CoCu3 (Cmmm): matching a target density through the biaxial strain in the (001) plane

We searched for the biaxial strain in the (001) plane at which CoCu3 (Cmmm) had a density of 9.17 g/cm³, allowing a deviation of 0.03 g/cm³. All runs used PBEsol in VASP. We restricted ourselves to -1.5, 0, +1.5 and +3 %, because no calculations could be carried out at any other setting.

At 0 %, the first calculation gave 9.36 g/cm³.

We were too high at this stage. Since stretching a crystal usually lowers its density, we moved to +1.5 %, on the side that should correct this. That run gave 9.17 g/cm³.

This met the target of 9.17 g/cm³ within the tolerance, so we stopped.